The exercise asked at which biaxial strain in the (0001) plane the band gap of KAs4IO6 (P6/mmm) reached 2.42 eV, within 0.02 eV. Calculations with SCAN in GPAW were used to answer it. We took the crystal structures as previously relaxed with PBE. Runs could be carried out only at 0, +0.5, +1 and +1.5 %, so the search was restricted to these settings.

The first run, at 0 %, gave 2.77 eV. With the first run at the end of the available range and its result too high, every remaining candidate lay on one side. We took +1 % next and obtained 2.54 eV.

Treating the last two results as lying on a straight line gave an estimate of about +1.52 %, so the next run was made at +1.5 %, yielding 2.43 eV. This was within the tolerance of the target, and the search ended after three runs.